### Finding the biaxial strain in the (001) plane that gives La4N3F3 (P2/m) a target minimum direct gap

Calculations with PBE in CP2K 2026.2 are used to find the biaxial strain in the (001) plane at which La4N3F3 (P2/m) has a minimum direct gap of 0.90 eV, within 0.01 eV. The workflow accepts -4.5, -3, -1.5 and 0 % as settings and no others.

Starting at -1.5 %, the run returns 0.98 eV. This is too high, and one run does not show which way to go. A second run at 0 % gives 1.05 eV. Drawing a straight line through the last two results puts the target near -3.2 %. The next run uses -3 % and gives 0.90 eV. The result matches the target 0.90 eV within the tolerance, so no further runs are needed.